In this search, the setting that changes is the biaxial strain in the (11-20) plane, and the goal is a minimum optical phonon frequency of 104.0 cm⁻¹ for AlP (wurtzite), within 0.5 cm⁻¹. All runs use r2SCAN in VASP 6.6.1. It helps to keep in mind that the calculations cover just -3.6, -2.4, -1.2 and 0 %, and nothing beyond these settings.

The search opens at 0 %, with a result of 112.6 cm⁻¹. The first run already used a setting at one end of the available range, and its result came out too high. That leaves only settings on one side to try, so the next run uses -1.2 %. It gives 108.1 cm⁻¹. The last two points, joined by a straight line, suggest about -2.3 %. So the next run is at -2.4 %, the nearest setting, with a result of 103.7 cm⁻¹. This is close enough to the target of 104.0 cm⁻¹, so the search stops after three runs.